Here we search for the biaxial strain in the (10-10) plane that brings the volume per atom of Ge (P6_3/mmc) to 22.02 Å³, to within 0.04 Å³. Each trial is a calculation with PBEsol in VASP. Only -2.4, -1.6, -0.8 and 0 % are available as settings for the runs, and any answer must be chosen from among them.

Our first calculation, at 0 %, yields 22.79 Å³. Since the result so far is too high and since stretching a crystal usually gives it more volume, the sensible next step is -0.8 %. Running it gives 22.51 Å³. Using a straight line through the last two points, we estimate that the target lies at about -2.20 %. The run at -2.4 %, the nearest available setting, yields 22.00 Å³. With 22.00 Å³ at -2.4 %, we have reached the target of 22.02 Å³. The search took three runs.